## Biaxial strain in the (0001) plane as a control parameter for the volume per atom of Al5InN6 (P3m1)

The biaxial strain in the (0001) plane at which the volume per atom of Al5InN6 (P3m1) equals 10.679 Å³ within 0.030 Å³ is sought. Calculations are carried out with r2SCAN in VASP 6.6.1. Runs are restricted to the settings -3, -2, -1 and 0 %.

The first run is made at 0 % and gives 11.200 Å³.

The value obtained so far is too high. Since stretching a crystal usually gives it more volume, the next run is made with -1 %, which gives 11.035 Å³.

A straight line through the last two runs reaches the target at about -3.2 %. The nearest available setting, -3 %, is used next and gives 10.700 Å³.

This result is accepted as within the tolerance, and the search is concluded.